## A crystal with a set elastic constant C44 among crystals of space group R-3m

Which of 12 crystals of space group R-3m has an elastic constant C44 of 40.2 GPa, within 4.0 GPa? The elastic constant C44 is calculated for one candidate at a time, with MACE-MPA-0 in MACE. Table of mean nearest-neighbour distances, one per candidate, from earlier calculations:

| candidate | mean nearest-neighbour distance (Å) |
|---|---|
| Cd2Ag4AuPd | 2.8543 |
| YSc2AlN4 | 2.2388 |
| MnCdO2 | 2.2990 |
| SrMgS2 | 2.7689 |
| ZrTaNb2N4 | 2.2217 |
| Mg3ZnSn2O8 | 2.0255 |
| Y4InN5 | 2.4291 |
| CuMo | 2.6757 |
| Hf2Al3Pd | 2.7321 |
| AlInCo4Ru2 | 2.4785 |
| Sc4BN5 | 2.1694 |
| LaZnPO | 2.4307 |

Guide for this search: among crystals of space group R-3m, those with a larger mean nearest-neighbour distance mostly have a lower elastic constant C44. This comes from earlier results.

YSc2AlN4 is calculated first. It gives 123.4 GPa.

The value is too high, so the search moves to a larger mean nearest-neighbour distance. SrMgS2 has 2.7689 Å, and its result is 36.5 GPa.

This is the crystal the search was for. The search ends.